The aim is to find the pressure that gives PbSb2O6 (P-31m) a band gap of 1.598 eV, to within 0.005 eV. We run calculations with WC in SIESTA to find it. Only the following settings are possible for the runs: 0, 2.5, 5 and 7.5 GPa.

At 0 GPa, the first run gives 1.690 eV.

The search started at one end of the range, and the result was too high. That leaves only the settings on one side. I chose 2.5 GPa for the next run. The result was 1.657 eV.

Fitting a straight line to the last two runs, we expect the target at about 7.0 GPa. We run at 7.5 GPa, as close as we can get. The result is 1.599 eV.

This result is within the tolerance. The search took three runs in total.